Target for this search: a band gap of 0.278 eV for GeBi4Te7 (P-3m1), within 0.005 eV, set by choosing the biaxial strain in the (0001) plane. The runs are done with LDA in GPAW. Relaxation of the structures had been done with rev-vdW-DF2 before this step. At present, the calculations can be carried out at -1, -0.5, 0, +0.5 and +1 % only.

At 0 %, the first result is 0.333 eV. Since the value is too high and a single run gives no direction, -0.5 % is tried next, with a result of 0.359 eV. Using a straight line through the two latest results gives about +1.06 %, and the run at +1 %, the nearest setting, gives 0.280 eV. This lies within the tolerance, so the search ends here.